The task is to find which of 11 crystals that contain boron has a Debye temperature of 931.86 K, to within 30.00 K. The Debye temperature is calculated for one candidate at a time with PET-OMat-S in UPET 0.3.1.

Values of mean nearest-neighbour distance from earlier calculations are available for all candidates and are given here.

<table>
<tr><th>candidate</th><th>structure</th><th>mean nearest-neighbour distance (Å)</th></tr>
<tr><td>Al2GaBN4</td><td>I-42m</td><td>1.73</td></tr>
<tr><td>FeAuB8</td><td>C2/m</td><td>1.77</td></tr>
<tr><td>Al2GaB3N6</td><td>Cm</td><td>1.65</td></tr>
<tr><td>InBSb2</td><td>P-4m2</td><td>2.50</td></tr>
<tr><td>AlB2PN2</td><td>P3m1</td><td>1.66</td></tr>
<tr><td>Rh2B</td><td>Pnnm</td><td>2.10</td></tr>
<tr><td>ScGa2InB4N8</td><td>C2</td><td>1.72</td></tr>
<tr><td>B5P4N</td><td>Cm</td><td>1.82</td></tr>
<tr><td>MnFe2CoB2</td><td>Cm</td><td>2.14</td></tr>
<tr><td>La3InB</td><td>Pm-3m</td><td>2.89</td></tr>
<tr><td>ScGaB2N4</td><td>P-42m</td><td>1.74</td></tr>
</table>

In crystals that contain boron, earlier calculations show the Debye temperature tending to be lower when the mean nearest-neighbour distance is larger. Candidates are chosen with this in mind.

The first calculation, for MnFe2CoB2, yields 639.34 K.

Next comes Al2GaBN4, chosen for its smaller mean nearest-neighbour distance of 1.73 Å because the last result was too low, and it yields 920.50 K.

This crystal meets the requirement, and no further candidates need checking.